The target is a distance to the site's neighbours of 2.918 Å for TlPbI3 (Cmcm), with an accepted deviation of 0.006 Å. The required share of I replaced by Se is found from a series of PBEsol calculations in GPAW. No setting other than 0, 5.56, 8.33 and 16.67 % can be used in a run.

The first run is made at 0 % and gives 3.285 Å.

With the first run made at a limit of the range and its value too high, settings on only one side are left for consideration. 8.33 % is selected next. The result is 2.922 Å. This result is accepted as within the tolerance, and the search is concluded.